# A wanted maximum zone-centre phonon frequency without LO shift among crystals that contain ruthenium

Here 12 crystals that contain ruthenium are searched for a maximum zone-centre phonon frequency without LO shift of 664.9 cm⁻¹, within 20.0 cm⁻¹. PET-MAD-S 1.6 runs in UPET take them one after another. Each candidate comes with a known mean atomic mass, as follows:

| candidate | structure | mean atomic mass (u) |
|---|---|---|
| ZrRuTe | half-Heusler | 106.63 |
| Ti2RuWO8 | Cm | 42.39 |
| TaNbRu2 | P4/mmm | 119.00 |
| NbRu2 | cubic Laves | 98.35 |
| LiCrRu2 | Heusler | 65.27 |
| HfRu3N4 | C2/m | 67.22 |
| TiNbPtRu | P4mm | 109.23 |
| Ru3WO8 | P2/m | 51.25 |
| LaPdRuSn2 | I-4m2 | 116.76 |
| AlCuRu | half-Heusler | 63.87 |
| AgRu3 | Immm | 102.77 |
| NbRu2Mo | P4/mmm | 97.75 |

Earlier results for crystals that contain ruthenium show that a higher mean atomic mass mostly goes with a lower maximum zone-centre phonon frequency without LO shift. This guides the choice.

1. To begin, Ti2RuWO8 was calculated. It gives 854.3 cm⁻¹.
2. Above target, so LiCrRu2 is chosen for its higher mean atomic mass of 65.27 u. It yields 507.2 cm⁻¹.
3. The last two points suggest, on a straight line, a mean atomic mass of about 54.87 u. With 51.25 u, Ru3WO8 is the closest remaining choice, giving 678.0 cm⁻¹.

This is the crystal that was looked for.